# Transverse speed of sound among crystals of space group P-3m1

The task is to find, among 12 crystals of space group P-3m1, a crystal whose transverse speed of sound is 3.42 km/s to within 0.10 km/s. The transverse speed of sound is computed with r2SCAN in the unnamed code, one crystal after another.

Before starting, it helps to collect what earlier calculations tell us about the mean nearest-neighbour distance of each candidate:

| candidate | mean nearest-neighbour distance (Å) |
|---|---|
| AlCu2Pt | 2.58 |
| YAl2N3 | 2.14 |
| Ta2NbC3 | 2.23 |
| Sr3Ti2RuO9 | 2.11 |
| VWC2 | 2.14 |
| Hf2CO | 2.27 |
| Hf2NbCN2 | 2.26 |
| Mg2NbO3 | 2.10 |
| LuGa2InO6 | 1.99 |
| AgAuSn2 | 2.82 |
| SiGe5 | 2.43 |
| MgCdSe2 | 2.79 |

Previous results for crystals of space group P-3m1 indicate that the transverse speed of sound is mostly lower when the mean nearest-neighbour distance is larger. That helps us choose among the candidates.

The first calculation, for AlCu2Pt, gives 2.51 km/s. As the value falls short of the target, the next candidate is chosen with a smaller mean nearest-neighbour distance. This is SiGe5 (2.43 Å), which yields 3.47 km/s. This is the crystal that meets the target of 3.42 km/s, so the search is complete.